Sought: the shear strain between [0001] and [1-100] that gives Os (hcp) a mean nearest-neighbour distance of 2.641 Å, within 0.001 Å. All runs were made with PBEsol in the unnamed plane-wave code. No settings other than 0, +0.75, +1.5 and +2.25 % were considered in the calculations.

A first run is made at 0 %. It gives 2.669 Å. A value that was too high was obtained in the first run, which used one of the two extreme settings. The remaining candidates all lay on one side, and +0.75 % was taken next. The result was 2.660 Å. The last two runs, joined by a straight line, place the target at about +2.33 %. At +2.25 %, the nearest setting available, 2.641 Å is obtained. This value lies within the tolerance, so the search was concluded after three runs.